Crystals that contain lanthanum: selection by elastic constant C12

Calculations with SevenNet-l3i5 in SevenNet, made for one candidate at a time, are used to identify which of 13 crystals that contain lanthanum has an elastic constant C12 of 71.3 GPa, within 5.0 GPa.

For each candidate, the volume per atom is known from earlier calculations and is given here.

| candidate | structure | volume per atom (Å³) |
|---|---|---|
| La2YAlO6 | R-3 | 13.4 |
| La2TiFeO6 | P4/mmm | 12.5 |
| LaNbSi2O8 | I-4m2 | 12.1 |
| La3Al2RuO9 | P4/mmm | 11.7 |
| La2ScIn9 | P-3m1 | 26.2 |
| LaScAl2O6 | Fm-3m | 10.4 |
| La2HSe2F | P-6m2 | 20.6 |
| La2MnFeSi2 | P-4m2 | 19.8 |
| LaTi2BiO6 | P4/mmm | 12.4 |
| LaTi2TaO8 | I-4m2 | 13.4 |
| LaTiAl2O6 | P-3m1 | 11.6 |
| LaScTaNbO8 | I-4 | 12.9 |
| LaS | rock salt | 25.4 |

Earlier results for crystals that contain lanthanum show that those with a larger volume per atom mostly have a lower elastic constant C12, and this guides the choice. The first candidate is La2YAlO6, with a calculated elastic constant C12 of 109.1 GPa. Because the last result is too high, La2HSe2F is chosen next for its larger volume per atom, 20.6 Å³. It yields 68.0 GPa. With this value inside the tolerance, the search is complete after two runs.